The task is to find the share of Se replaced by Te at which the lattice parameter a of ZnCd3Se4 (P-43m) reaches 6.2969 Å, within 0.0200 Å. This is answered by calculations with PBE in VASP. Runs are possible at 0, 25, 50, 75 and 100 %, and at no intermediate or other setting.

Starting at 75 %, the calculation gives 6.4033 Å. The value is too high, and with only one run the direction is undetermined. The second run, at 50 %, gives 6.2975 Å. The result agrees with the target of 6.2969 Å within the tolerance, so the search is complete after two runs.